We sought, among 9 films with (11-20) faces, a crystal with a surface energy of 0.53 J/m² to within 0.07 J/m². Candidates were calculated one after another with PET-MAD-S 1.6 using UPET.

The following table gives the mean nearest-neighbour distance of the candidates, taken from earlier calculations.

| candidate | crystal structure | film | mean nearest-neighbour distance (Å) |
|---|---|---|---|
| TiSiC2(11-20) | P3m1 | 6.5 Å | 1.87 |
| NbN(11-20) | WC type | 4.4 Å | 2.11 |
| Li2MgGe2Sn(11-20) | R3m | 9.0 Å | 2.68 |
| GePbC(11-20) | P-3m1 | 3.9 Å | 1.96 |
| In4AsP3(11-20) | P3m1 | 4.2 Å | 2.50 |
| ZnTe(11-20) | wurtzite | 6.4 Å | 2.59 |
| InN(11-20) | wurtzite | 5.3 Å | 2.09 |
| Si2GeC(11-20) | R3m | 5.1 Å | 2.05 |
| NaYF4(11-20) | R-3m | 7.9 Å | 2.20 |

Among films with (11-20) faces, a larger mean nearest-neighbour distance has mostly been found together with a lower surface energy in earlier results, and the selection of candidates was guided accordingly.

We began with Si2GeC(11-20), for which the surface energy is 0.94 J/m².

The value lies above the target. The next candidate, NaYF4(11-20), has a larger mean nearest-neighbour distance of 2.20 Å and gives 0.63 J/m².

Since the result is too high, In4AsP3(11-20), whose mean nearest-neighbour distance is larger at 2.50 Å, was calculated next, giving 0.52 J/m².

The result lies within the tolerance, and this crystal is therefore the one sought.